## Determination of the biaxial strain in the (0001) plane at which Cu2BiSb (P-6m2) reaches a specified volume per atom

At which biaxial strain in the (0001) plane does the volume per atom of Cu2BiSb (P-6m2) come to 19.19 Å³, to within 0.03 Å³? Calculations with PET-OMAD-S in UPET are used to answer this. Calculations are available only at the following settings: -3, -2, -1 and 0 %.

The first run, at 0 %, gives 19.77 Å³. So far the result is too high. It is known that stretching a crystal usually gives it more volume. The search therefore moves to -2 %, which yields 19.37 Å³. From the last two runs, a linear estimate puts the target at about -2.9 %. Of the settings available, -3 % lies closest, and there the result is 19.20 Å³. This lies within the tolerance around the target of 19.19 Å³, and the search ends after three runs.